This section looks for a maximum zone-centre phonon frequency without LO shift of 1009.7 cm⁻¹, within 30.0 cm⁻¹, among 14 crystals of four elements. We compute the maximum zone-centre phonon frequency without LO shift of each candidate separately, with PBEsol in VASP 6.6.1. The table below gives the mean nearest-neighbour distance of every candidate. These values come from earlier calculations.

| candidate | mean nearest-neighbour distance (Å) |
|---|---|
| ZnHgTeSe (P2) | 2.55 |
| SrTi2PbO6 (P4/mmm) | 2.11 |
| In4SbAs2P (P3m1) | 2.63 |
| Lu2AsPO8 (I-4m2) | 1.73 |
| GaTlSeS (R3m) | 2.68 |
| NbCoNiIr (Pmmm) | 2.60 |
| AlGa3P2N2 (Cmm2) | 2.07 |
| ZnCdHg2Te4 (P-42m) | 2.71 |
| HgSiCS (P3m1) | 2.07 |
| Zr4PdPt3Ge4 (P-43m) | 2.65 |
| GaIn4As2P3 (R3m) | 2.52 |
| Mg2Zn3Se2S3 (R3m) | 2.38 |
| Zn2Cd2Te3Se (C2) | 2.57 |
| Ca2ZnWO6 (I4/m) | 2.03 |

For crystals of four elements, a larger mean nearest-neighbour distance mostly goes with a lower maximum zone-centre phonon frequency without LO shift. The search uses this trend to pick candidates. For ZnCdHg2Te4, the first candidate, the maximum zone-centre phonon frequency without LO shift is 165.7 cm⁻¹. The result is too low. We turn to a smaller mean nearest-neighbour distance and choose Lu2AsPO8 (1.73 Å). It yields 1023.7 cm⁻¹. This crystal meets the target of 1009.7 cm⁻¹. No more candidates need testing.